We search 11 crystals of three elements for an effective hole mass of 0.807 mₑ, with a tolerance of 0.100 mₑ. Candidates are calculated one by one using rev-vdW-DF2 in CP2K. All structures had been relaxed beforehand with r2SCAN.

Earlier calculations give the band gap for every candidate. These values are collected in the following table.

| candidate | structure | band gap (eV) |
|---|---|---|
| Si3GeO8 | C2 | 4.750 |
| TaCu3Se4 | P-43m | 1.606 |
| Hf3N2O3 | Cmcm | 3.438 |
| Na2MoO4 | spinel | 4.462 |
| Zn3Te2Se | P3m1 | 0.419 |
| NaAsF4 | R-3m | 4.008 |
| Si3GeO8 | P2/m | 3.905 |
| Sc5InN6 | Cm | 1.117 |
| NaPF4 | R-3m | 3.226 |
| HfSi3O8 | P2/m | 1.804 |
| GeSnC2 | Cm | 2.130 |

Earlier results for crystals of three elements suggest a rule. Those with a larger band gap mostly show a larger effective hole mass, and this steers the choice.

We start with NaAsF4 and obtain an effective hole mass of 3.601 mₑ. The value is too high. TaCu3Se4, with a smaller band gap of 1.606 eV, comes next and gives 0.616 mₑ. The last two results, joined by a straight line, point to a band gap near 1.760 eV. Running HfSi3O8, whose band gap of 1.804 eV is the nearest among those left, gives 1.616 mₑ. This search ends after three runs with no match for the target of 0.807 mₑ. By the search rule, the band gap of the wanted crystal should lie between 1.606 eV and 1.804 eV. No candidate left on the list has a band gap there. The best result so far was that of TaCu3Se4, at 0.616 mₑ.